The question is which of 12 crystals of three elements has an elastic constant C44 of 152.43 GPa, within 5.00 GPa. The elastic constant C44 is calculated for one candidate at a time with PET-OMat-S in UPET. The mean nearest-neighbour distance values below come from earlier calculations, one for each candidate.

```
candidate  structure  mean nearest-neighbour distance (Å)
VNiSi          P-62m                                2.363
InFe3O6           R3                                2.011
LiYS2          I-42d                                2.536
Ti3Cu2Mo      P4/mmm                                2.672
Fe9CoPt2      P4/mmm                                2.518
InCo2Ni       I4/mmm                                2.622
NiPtRh2         P3m1                                2.622
VWSi           P-62m                                2.517
TiNbN2         P-6m2                                2.189
Fe3Pd3Pt2      P-4m2                                2.710
HfTi5Ga4        P4/m                                2.624
In2CuSn       P4/mmm                                2.977
```

In crystals of three elements, the mean nearest-neighbour distance and elastic constant C44 have tended to move in opposite directions in earlier results: a larger mean nearest-neighbour distance mostly means a lower elastic constant C44. That guides the search.

Starting with HfTi5Ga4, the calculated elastic constant C44 is 93.44 GPa.

This is too low. Going to a smaller mean nearest-neighbour distance leads to VNiSi, at 2.363 Å, which gives 134.62 GPa.

Fitting a straight line to the last two results suggests a mean nearest-neighbour distance of about 2.250 Å. Among the remaining candidates, TiNbN2 (2.189 Å) is nearest, and it gives 154.56 GPa.

This crystal matches the target within tolerance, which ends the search.